Among 14 crystals that contain molybdenum, a crystal with a density of states near the Fermi level of 0.17 states/eV per atom, within 0.03 states/eV per atom, was sought by calculating the density of states near the Fermi level of one candidate after another with TPSS in Quantum ESPRESSO 7.5. All calculations start from geometries that had been relaxed with PBEsol. The table below gives the known mean atomic mass of every candidate.

\begin{tabular}{lr}
\hline
candidate & mean atomic mass (u) \\
\hline
NbCoRuMo (Pmmm) & 87.2 \\
ZrHfMoSi6 (P2) & 59.4 \\
Mo2S3O3 (C2/m) & 42.0 \\
TiCoRuMo (Pmmm) & 76.0 \\
MoP (WC type) & 63.5 \\
RuMo (WC type) & 98.5 \\
MoP (NiAs type) & 63.5 \\
ReMoO6 (P4mm) & 47.3 \\
ZrTiMoSi6 (P2) & 44.8 \\
MoSiC2 (P3m1) & 37.0 \\
Ta2NbMoC4 (C2/m) & 74.8 \\
W3Mo2 (Fmmm) & 148.7 \\
ZrVMoSi6 (P2) & 45.2 \\
NbMo3 (Cmmm) & 95.2 \\
\hline
\end{tabular}

The choice was guided by earlier results for crystals that contain molybdenum, in which a higher mean atomic mass usually accompanied a higher density of states near the Fermi level.

For ZrHfMoSi6, the first crystal calculated, the density of states near the Fermi level is 0.25 states/eV per atom.

This is too high, so a crystal with a lower mean atomic mass is taken next: ReMoO6, with a mean atomic mass of 47.3 u. It gives 0.17 states/eV per atom.

This crystal is therefore the one that was sought, and the search ended there.